**Going through crystals of space group I4mm that contain nitrogen to hit a chosen lattice parameter a**

Here we have 10 crystals of space group I4mm that contain nitrogen, and we want the one whose lattice parameter a is 3.253 Å, within 0.007 Å. We'll compute lattice parameter a candidate by candidate with PET-MAD-S 1.6 in UPET. For guidance, this is the known mean atomic mass of each candidate:

\begin{tabular}{lr}
\hline
candidate & mean atomic mass (u) \\
\hline
LaSc4Al2N7 & 33.6 \\
LuScInN3 & 62.8 \\
ScAlGaN3 & 30.6 \\
YSc2Al2N5 & 30.3 \\
YSc2Ga2N5 & 38.8 \\
HfTiNbN3 & 60.2 \\
Zr2Nb3C2N3 & 52.7 \\
Zr3Hf3TiN7 & 68.2 \\
Zr3Hf4C3N4 & 77.1 \\
YSc2In2N5 & 47.8 \\
\hline
\end{tabular}

Here's a helpful pattern: among crystals of space group I4mm that contain nitrogen, the mean atomic mass and the lattice parameter a tend to rise together. A higher mean atomic mass mostly means a larger lattice parameter a. We begin with Zr3Hf3TiN7 and get a lattice parameter a of 3.203 Å. This is too low. A crystal with a higher mean atomic mass is next. This is Zr3Hf4C3N4, with a mean atomic mass of 77.1 u. It gives 3.257 Å. That's within the tolerance of the target, so we have found our crystal.